The question is this. At which strain along [0001] under uniaxial stress does the band gap of TiSiC2 (P6_3mc) reach 1.70 eV, within 0.01 eV? We answer it with calculations using G0W0@PBE in VASP. Before these calculations, each structure had been relaxed with PBE. Only a fixed set of settings can be run: -3, -1.5, 0 and +1.5 %.

We start at 0 %. The result is 1.67 eV. The result is too low, but one point alone does not show the direction. A second run at −1.5 % gives 1.70 eV. The result lies within the tolerance, so no further runs are needed.